### Crystals that contain yttrium screened by degree of spin polarisation near the Fermi level

The target was a degree of spin polarisation near the Fermi level of 28 %, within 3 %, among 12 crystals that contain yttrium. Each candidate was calculated separately with PBE in VASP.

The known values of mean atomic mass for the candidates were:

```
candidate          mean atomic mass (u)
LaYFe2O6 (P4/mmm)                  43.5
YHfFe2Co2 (Imm2)                   82.8
GdYAs2 (R-3m)                      99.0
SmY2ClO4 (P4/mmm)                  53.5
PrYAl4 (F-43m)                     56.3
YScTi2O6 (P3m1)                    32.6
YRu3SiSn (P-6m2)                   89.8
YFe2ReSi2 (Cmmm)                   73.8
Y2AlCo2As (P4mm)                   66.3
NaYVO4 (I4mm)                      32.4
Y2AlFeO6 (P4/mmm)                  35.7
YTiAl2O6 (P4/mmm)                  28.7
```

The choice of candidates followed earlier results for crystals that contain yttrium, in which a higher mean atomic mass mostly came with a lower degree of spin polarisation near the Fermi level.

The first candidate was LaYFe2O6, with a degree of spin polarisation near the Fermi level of 65 %. A result that high called for a higher mean atomic mass. The next candidate, YFe2ReSi2, with a mean atomic mass of 73.8 u, gave 28 %. This was the crystal that had been looked for, and the search ended.